Which of 8 crystals of space group R-3m has a volume per atom of 13.82 Å³, within 0.60 Å³? Calculations with LDA in VASP are run for one candidate at a time.

The mean atomic mass is already known for every candidate. The table below lists it.

```
candidate	mean atomic mass (u)
NaTiO2	25.7
CuAu	130.3
Ge	72.6
BiTe	168.3
CuPd	85.0
LuTlSe2	134.3
MoS2	53.4
W2B5	60.2
```

In crystals of space group R-3m, the volume per atom has mostly increased with the mean atomic mass in earlier results. The search relies on this tendency when choosing candidates. The search starts with W2B5, which gives 8.15 Å³. Too low a value calls for a higher mean atomic mass. The candidate CuPd, with 85.0 u, is calculated next and gives 12.74 Å³. This result is too low. A crystal with a higher mean atomic mass is taken next. This is CuAu, with a mean atomic mass of 130.3 u, and it gives 14.16 Å³. This is the crystal that was looked for. No further candidate needs to be examined.